The question addressed here is which of 11 crystals of four elements has a formation energy of -0.20 eV/atom, within 0.03 eV/atom. The formation energy is calculated with PBE in CP2K for one candidate at a time. Each candidate's mean atomic mass is available beforehand and is given in the following table.

| candidate | structure | mean atomic mass (u) |
|---|---|---|
| CaTi2SnS6 | P4/mmm | 44.7 |
| TaMoSi2Ge2 | I4_1md | 79.7 |
| NbW2CN2 | P3m1 | 83.4 |
| In4Se2SCl | Cm | 85.6 |
| Al4NiIr2Ru | Pmmm | 81.5 |
| HfVSiGe | Pmm2 | 82.5 |
| ZnNiCuPt | Pmm2 | 95.7 |
| InCo2CuO4 | C2/m | 45.0 |
| LiCrSeS | R3m | 42.5 |
| YPd3I2N2 | Cc | 86.2 |
| SnPbSeS | P4/mmm | 109.2 |

Previous results for crystals of four elements suggest a common trend: where the mean atomic mass is higher, the formation energy is mostly higher as well, and the search draws on this. The search opens with TaMoSi2Ge2, for which the formation energy comes to -0.26 eV/atom. The result lies below the target, so the next candidate should have a higher mean atomic mass. This is HfVSiGe, whose mean atomic mass is 82.5 u, and it yields -0.25 eV/atom. Because the value is below the target, YPd3I2N2 is tried next, since its mean atomic mass of 86.2 u is higher. It returns -0.20 eV/atom. This crystal is therefore the one that was sought, and the search ends here.